Which strain along [010] under uniaxial stress brings the volume per atom of Na2GaCoO4 (C2/m) to 9.946 Å³, within 0.006 Å³, can be answered with PBEsol calculations in Quantum ESPRESSO, and that is what was done here. The calculations can only be done at 0, +0.8, +1.6 and +2.4 %, not at values in between.

The first run, at 0 %, gives 9.817 Å³. At this point the result is too low. We know that stretching a crystal usually gives it more volume, so the search moves to +1.6 %, and that run gives 9.902 Å³. A linear estimate from the last two results points to roughly +2.43 %. Running at +2.4 %, the nearest setting to that, gives 9.944 Å³. That is within the tolerance of the target, so the search stops here.